**Finding the biaxial strain in the (001) plane that gives Zr2Ni (I4/mcm) a chosen density of states near the Fermi level**

Calculations with PBE in CP2K are used to find out at which biaxial strain in the (001) plane the density of states near the Fermi level of Zr2Ni (I4/mcm) equals 1.075 states/eV per atom, within 0.006 states/eV per atom. Only the following settings are available for runs: 0, +1, +2 and +3 %.

The run at +2 % comes first and gives 1.154 states/eV per atom.

The value is above the target. With only one run we do not yet know the direction, so we try 0 % and obtain 1.076 states/eV per atom.

The value falls within the tolerance, so no further runs are needed. In all, the search took two runs.